## The mean nearest-neighbour distance of crystals that contain tin and the search for a target value

Which of 10 crystals that contain tin has a mean nearest-neighbour distance of 1.9609 Å, within 0.0300 Å? This is found by calculations with PBE in the unnamed plane-wave code, one candidate at a time.

The candidates are listed below, with their known mean atomic mass.

| candidate | structure | mean atomic mass (u) |
|---|---|---|
| InSn | P4/mmm | 117 |
| In4Au6SnBi | C2/m | 164 |
| Ni7Sn4 | P-6m2 | 81 |
| NbSn2O6 | P-3m1 | 47 |
| GeSnO4 | P-42_1m | 43 |
| Zr2Si3Sn2C3 | R3m | 54 |
| Ni3Cu3Sn2 | R-3m | 76 |
| AuSn4 | Ccce | 134 |
| Si3Ge3Sn2C2 | R3m | 56 |
| SiGe5Sn2 | R3m | 79 |

Among crystals that contain tin, a higher mean atomic mass has mostly been found together with a larger mean nearest-neighbour distance. The choice of candidates is guided by this.

The search begins with Si3Ge3Sn2C2. It gives 2.1852 Å.

Too high a value is found. Next comes NbSn2O6, whose mean atomic mass is lower, at 47 u. The result is 2.1612 Å.

This is too high. So a crystal with a lower mean atomic mass is taken next: GeSnO4, with 43 u. It gives 1.9446 Å.

With this crystal, the search is complete after three runs.